## Which of the crystals with the wurtzite structure has the wanted density?

Out of 9 crystals with the wurtzite structure, which one has a density of 6.16 g/cm³ (within 0.10 g/cm³)? To find out, we calculated the density for the candidates one after the other, using RPBE+D3(BJ) in GPAW.

We already have the mean atomic mass for all candidates. It is given in the following table.

```
candidate,mean atomic mass (u)
GaP,50
AlN,20
CdS,72
CdSe,96
InAs,95
ZnS,49
SiC,20
GaAs,72
ZnO,41
```

Previous results for crystals with the wurtzite structure suggest that the mean atomic mass and the density tend to rise together: a higher mean atomic mass mostly means a higher density. We let this guide our choice. First we calculated ZnS: 4.43 g/cm³. The result is too low. InAs, with a mean atomic mass of 95 u, is a candidate with a higher mean atomic mass, and it gives 6.15 g/cm³. Since this is within the tolerance of the target, we can stop here.